### Na3TaNb2O9 (P-3m1): adjusting biaxial strain in the (0001) plane to reach a chosen density

Goal: find the biaxial strain in the (0001) plane at which the density of Na3TaNb2O9 (P-3m1) reaches 4.866 g/cm³, within 0.007 g/cm³. We run SevenNet-l3i5 calculations in SevenNet 0.13.0. The setup allows runs at 0, +1, +2 and +3 % and at no other settings.

We begin with 0 %, which yields 5.012 g/cm³. We know that stretching a crystal usually lowers its density. With the value too high, the next setting is +1 %, and it returns 4.964 g/cm³.

A straight line through the last two runs reaches the target at about +3.0 %. The nearest available setting is +3 %, and it gives 4.868 g/cm³. This meets the target of 4.866 g/cm³, so no further runs are needed.